# Which of the crystals of three elements has the wanted maximum zone-centre phonon frequency without LO shift

Among 8 crystals of three elements, we look for one with a maximum zone-centre phonon frequency without LO shift within 20 cm⁻¹ of 635 cm⁻¹. Calculations with PET-OMAD-S in UPET 0.3.1 are run for one candidate at a time.

The table below lists the mean nearest-neighbour distance of every candidate, taken from earlier calculations.

<table>
<tr><th>candidate</th><th>mean nearest-neighbour distance (Å)</th></tr>
<tr><td>Ga2AsP (Pmn2_1)</td><td>2.38</td></tr>
<tr><td>AlGaCu6 (Pmm2)</td><td>2.56</td></tr>
<tr><td>LuBS3 (R-3c)</td><td>1.98</td></tr>
<tr><td>Al5As2P3 (R3m)</td><td>2.39</td></tr>
<tr><td>TiNbMo2 (F-43m)</td><td>2.74</td></tr>
<tr><td>TaSi3C4 (Cm)</td><td>1.78</td></tr>
<tr><td>TiCu2Pt (Heusler)</td><td>2.58</td></tr>
<tr><td>NaIO4 (I4_1/a)</td><td>1.95</td></tr>
</table>

Earlier results for crystals of three elements show that those with a larger mean nearest-neighbour distance mostly have a lower maximum zone-centre phonon frequency without LO shift. This guides the choice.

For the first candidate, TaSi3C4, the calculation gives 1094 cm⁻¹.

The value exceeds the target, which points to a crystal with a larger mean nearest-neighbour distance. Ga2AsP has 2.38 Å, and its calculation gives 359 cm⁻¹.

Since the value is too low, we choose LuBS3, whose mean nearest-neighbour distance is smaller, at 1.98 Å. Its result is 828 cm⁻¹.

To summarize the outcome: the wanted crystal should have a mean nearest-neighbour distance between 1.98 Å and 2.38 Å, judging by the results and by the rule used throughout. None of the untried candidates lies there, so the search stops without a match. For reference, the closest value is 828 cm⁻¹, found for LuBS3.